Out of 10 crystals with the antifluorite structure, I want one whose longitudinal speed of sound comes to 5.920 km/s within 0.200 km/s. The calculations use PET-OMat-S in UPET 0.3.1, and I do them for one candidate at a time. The mean atomic mass is already known for every candidate and is listed below.

| candidate | mean atomic mass (u) |
|---|---|
| Al2Au | 83.64 |
| Fe2Ni | 56.79 |
| Co2P | 49.61 |
| In2Pt | 141.57 |
| Ca2Sn | 66.29 |
| Al2Pt | 83.01 |
| Mg2Si | 25.56 |
| Al2Ru | 51.68 |
| Cd2Pt | 139.97 |
| Mg2Pb | 85.27 |

Earlier results for crystals with the antifluorite structure show that those with a higher mean atomic mass mostly have a lower longitudinal speed of sound. This relation guides the choice among the candidates.

The first calculation, for Al2Pt, gives a longitudinal speed of sound of 4.506 km/s.

Below the target, so next comes Al2Ru, whose mean atomic mass is lower at 51.68 u. It gives 5.836 km/s.

The result meets the target value 5.920 km/s, so this is the crystal I was looking for.